The task is to find the pressure at which Ce4Cu2AuPd (Pmmm) has a density of 9.954 g/cm³, within 0.030 g/cm³. Calculations with PBE, run in VASP, provide the answer. The available runs cover 0, 1, 2, 3 and 4 GPa and nothing in between.

A first run at 0 GPa returns 9.539 g/cm³. So far the result is too low, and pressure raises the density. That points the search toward 2 GPa, where the value becomes 9.833 g/cm³. A linear estimate based on the last two runs lands at about 2.8 GPa, so the next run uses 3 GPa, the nearest available setting. It gives 9.964 g/cm³. This result falls inside the tolerance, and the search stops here.